### Finding the biaxial strain in the (001) plane that gives LiZnP (half-Heusler) its wanted maximum zone-centre phonon frequency without LO shift

The task: find the biaxial strain in the (001) plane that gives LiZnP (half-Heusler) a maximum zone-centre phonon frequency without LO shift of 379.34 cm⁻¹, within 1.00 cm⁻¹. We use PBE in VASP. The available runs use -2, -1, 0, +1 and +2 %, and nothing lies in between.

Starting at 0 %, we find 356.74 cm⁻¹.

We need a second point, because the value is too low and one run does not show the way. At -2 % we get 379.24 cm⁻¹.

The search ends here, since the result matches 379.34 cm⁻¹ within the tolerance.